Using SIESTA and PBEsol, a series of runs was performed on MgTe (P6_3mc) to locate the strain along [11-20] under uniaxial stress at which its volume per atom equals 34.273 Å³ within 0.010 Å³. Runs can be carried out at 0, +1, +2 and +3 % and at no other settings.

The search begins at 0 %, where the result is 34.099 Å³.

The result up to this point is too low. Given that stretching a crystal usually gives it more volume, the setting +2 % is taken next, and it gives 34.270 Å³.

At +2 %, the result of 34.270 Å³ is close enough to 34.273 Å³, and the search is complete.